This entry tracks the search for the biaxial strain in the (010) plane that brings the volume per atom of CrPtO2 (C2/m) to 10.775 Å³, within 0.020 Å³, using PBEsol calculations in the unnamed code. We only have calculations at -2, -1, 0, +1 and +2 %, so those are the settings to choose from.

The first run, at 0 %, gives 10.732 Å³. So far the result is too low. We know that stretching a crystal usually gives it more volume, so the search moves to +2 %. That run gives 10.970 Å³. Since the target falls between the values at 0 % and +2 %, we try +1 %, which lies between the two, and get 10.847 Å³. No setting hits the target of 10.775 Å³. The results for 0 % and +1 %, which are neighbours, lie on either side of it, but neither is within the tolerance. The closer of the two is 0 %, with 10.732 Å³. A straight line between the two results reaches the target at about +0.4 %.